The task is to determine the biaxial strain in the (11-20) plane at which the strain normal to the plane of Hf2VN3 (P-3m1) reaches 1.56 %, within 0.20 %. This is addressed by calculations with r2SCAN in VASP 6.6.1. Only the following settings can be evaluated: -2.4, -1.2, +1.2 and +2.4 %.

The search begins at +2.4 %, which gives −2.15 %. With the result too low, the next setting is chosen on the side indicated by physics: a crystal that is stretched in a plane usually gets thinner across it. The run at −1.2 % returns 1.49 %. This satisfies the tolerance, and the search is concluded.